This section searches 14 crystals that contain aluminium for a shear modulus of 40 GPa, with a tolerance of 4 GPa. The calculations use PET-OMat-S in UPET and proceed candidate by candidate. Earlier calculations give the mean nearest-neighbour distance of every candidate. These values are collected in the following table.

| candidate | structure | mean nearest-neighbour distance (Å) |
|---|---|---|
| Sc3Al2InN6 | Cm | 2.15 |
| Al4Ni2CuAg | P4/mmm | 2.56 |
| AlNiCu | Pmmm | 2.41 |
| AlGa8InSb10 | Pm | 2.70 |
| Al5As4P | R3m | 2.45 |
| Al2Ga2In3P7 | R3m | 2.42 |
| AlGaBiSb | P3m1 | 2.73 |
| Al3Cu2Ru | P4/mmm | 2.58 |
| Al2In3Sb2As3 | R3m | 2.64 |
| YSc2AlN4 | Fmmm | 2.23 |
| AlCu3Pt | R3m | 2.57 |
| AlInAsP | Pmn2_1 | 2.45 |
| BaTaAl4Au4 | P4mm | 2.66 |
| Al2NiCu5 | R-3m | 2.50 |

Among crystals that contain aluminium, a larger mean nearest-neighbour distance has in earlier results mostly gone together with a lower shear modulus. The search draws on this tendency. For AlGaBiSb, the first candidate, the calculation yields 23 GPa. This is too low, so a crystal with a smaller mean nearest-neighbour distance comes next. It is BaTaAl4Au4, with a mean nearest-neighbour distance of 2.66 Å, and it gives 9 GPa. Contrary to the rule of thumb, BaTaAl4Au4 takes the result further from the target. Other factors besides the mean nearest-neighbour distance must play a part. We go on. The next candidate, Al2NiCu5, has a smaller mean nearest-neighbour distance of 2.50 Å, since the last result was too low. It gives 33 GPa. The value lies below the target. A smaller mean nearest-neighbour distance is called for, and Al5As4P, at 2.45 Å, gives 41 GPa. The tolerance is satisfied. The search ends with this crystal.